Tuning the film height of ZrSnTe2Se2 (single layer) by varying the biaxial strain in its plane

At what biaxial strain in its plane does the film height of ZrSnTe2Se2 (single layer) reach 3.226 Å, to within 0.010 Å? We answer this with calculations using MACE-MPA-0 in MACE. The set of available settings is limited to -3, -1.5, 0, +1.5 and +3 %.

The first run, at 0 %, gives 3.339 Å. The value is too high. A second run, at +3 %, is needed to see which direction helps, and it gives 3.223 Å. That is within the tolerance, so the search finishes after two runs.